The aim of this part of the work was to locate the biaxial strain in the (001) plane for which the mean nearest-neighbour distance of GaIn3N4 (Pm) equals 2.070 Å within a tolerance of 0.001 Å. The calculations were carried out with r2SCAN in VASP 6.6.1. Since runs are possible only at -2, -1, 0, +1 and +2 %, the answer is restricted to these values.

At 0 %, the initial run gives 2.055 Å.

It is known that stretching a crystal usually moves its atoms apart. As the current result was too low, this pointed to +2 % as the next setting, and the run there gave 2.070 Å.

This result, 2.070 Å at +2 %, lies within the tolerance of the target, so the search ends after two runs.